### Tuning the mean nearest-neighbour distance of ZnS (wurtzite) by thickness of a film with (10-10) faces

To find the thickness of a film with (10-10) faces at which ZnS (wurtzite) had a mean nearest-neighbour distance of 2.254 Å, within 0.002 Å, a series of PET-OMAD-S+D3(BJ) calculations was run in UPET. Only the settings 6.6, 9.8, 13.1 and 16.4 Å were available for the runs.

The search began at 13.1 Å, which gave 2.263 Å. The value lay above the target, but one run did not indicate the direction of change. A second run at 6.6 Å gave 2.235 Å.

With the target between the results at 6.6 Å and 13.1 Å, the next run was placed at 9.8 Å and gave 2.253 Å. This was within the tolerance, and the search ended there.